Which of these 10 crystals that contain manganese has a Fermi velocity of 5.41 ×10⁵ m/s, within 0.20 ×10⁵ m/s? We find out by running r2SCAN+rVV10 in VASP on one candidate at a time. The structures we start from come out of an earlier relaxation with PBEsol, not with the method used here.

Here is the mean atomic mass for all the candidates, known before we begin:

| candidate | structure | mean atomic mass (u) |
|---|---|---|
| MnCo2Sb | Heusler | 74 |
| MnFeTe2 | P-3m1 | 91 |
| MnMoAsP | P3m1 | 64 |
| MnNi3 | Cu3Au type | 58 |
| MnNi2Sb | Heusler | 74 |
| MnWAsP | P3m1 | 86 |
| MnNi2Sn | Heusler | 73 |
| MnFePdPt | P4mm | 103 |
| MnGaAgPt | F-43m | 107 |
| MnWC2 | Amm2 | 66 |

We lean on a trend from earlier results. In crystals that contain manganese, the ones with a higher mean atomic mass mostly show a higher Fermi velocity, and that tells us where to look. We begin with MnWAsP and get 3.65 ×10⁵ m/s. That lands too low. We choose MnFePdPt, which has a higher mean atomic mass of 103 u, and get 5.28 ×10⁵ m/s. That matches what we want, so this crystal is our answer.